The biaxial strain in the (0001) plane at which the volume per atom of CsCoCl3 (P6_3/mmc) reaches 28.758 Å³, within 0.050 Å³, is sought by calculations with MACE-MPA-0 in MACE. No settings other than 0, +0.75, +1.5 and +2.25 % were considered in the runs.

A first run at 0 % gives 28.389 Å³. So far the value is too low. +1.5 % is tried next, since stretching a crystal usually gives it more volume. It gives 29.098 Å³. Linear estimation from the last two results gives about +0.78 %. At +0.75 %, the nearest setting available, 28.746 Å³ is obtained. The target of 28.758 Å³ is met within the tolerance, and the search is stopped.